**Finding the biaxial strain in the (001) plane that gives Si10GeSn (Cm) a chosen density**

At what biaxial strain in the (001) plane does the density of Si10GeSn (Cm) reach 2.94 g/cm³, within 0.01 g/cm³? Calculations with SevenNet-0 in SevenNet answer this. Only a limited set of settings is available. It consists of -1.2, 0, +1.2 and +2.4 %.

The first run, at 0 %, gives 3.03 g/cm³. Here the result is too high. It is known that stretching a crystal usually lowers its density. Following this, we try +2.4 %. It yields 2.94 g/cm³. It meets the tolerance. In total the search took two runs.